Here the volume per atom is varied until the calculated pressure of InH (CsCl type) lies within 4.0 GPa of 81.2 GPa. All runs use LDA in VASP 6.6.1. No runs can be made between the listed settings, which are 8.856, 13.838, 13.935, 14.249 and 14.477 Å³.

The search begins at 13.838 Å³, where the calculation gives 1.8 GPa. It is known that a smaller volume means a higher pressure. With the value so far too low, the workflow continues on the side this indicates and calculates 8.856 Å³, which yields 78.8 GPa. Since the result falls inside the tolerance, the search is complete after two runs.